This search looked for the biaxial strain in the (001) plane at which TiTaAl6 (Cmmm) had a density of 5.296 g/cm³, within 0.010 g/cm³. All runs used PET-MAD-S 1.6 in UPET. Runs could be carried out only at -3, -2, -1 and 0 %.

The first run, at −3 %, gave 5.484 g/cm³. So far the value had been too high. It is established that stretching a crystal usually lowers its density, so −1 % was chosen for the next run, and it gave 5.291 g/cm³. This was close enough to the target, and we stopped the search at that point.